## Biaxial strain in the (001) plane as a means of setting the strain normal to the plane of YScSi2O7 (C2)

This study identifies, by calculation, the biaxial strain in the (001) plane required for the strain normal to the plane of YScSi2O7 (C2) to equal −1.08 % within 0.20 %. All runs use PBE as implemented in VASP. No settings other than -1.5, -0.75, +0.75 and +1.5 % were included in the calculations.

The first calculation, at −1.5 %, gives 1.57 %. The present value is too high. Because a crystal that is stretched in a plane usually gets thinner across it, the appropriate next setting is −0.75 %, and this yields 0.78 %. From a linear estimate through the last two points, the target should lie at roughly +1.02 %. At +0.75 %, the closest available setting, we obtain −0.78 %. Moving further in the same direction, to +1.5 %, is required, as the last step did not go far enough. The result is −1.55 %. Neither of the neighbouring settings +0.75 % and +1.5 % reproduces −1.08 % within the tolerance, although their results lie on either side of it. The closest value, −0.78 %, is that of +0.75 %. A linear estimate between the two places the target at about +1.04 %.